Finding the strain along [100] under uniaxial stress for a set minimum direct gap in KSc2AgO4 (C2/m)

The search varies the strain along [100] under uniaxial stress until the minimum direct gap of KSc2AgO4 (C2/m) matches 2.76 eV within 0.01 eV, using LDA in CP2K. The crystal structures come from an earlier relaxation with a different method, PBEsol. Only the settings -3, -1.5, 0, +1.5 and +3 % are available for this search.

A first run at 0 % returns 2.73 eV. The result lies below the target. A second run at +1.5 % shows the direction and gives 2.76 eV. The search stops at +1.5 %, which gives 2.76 eV and so meets the target. It needed two runs.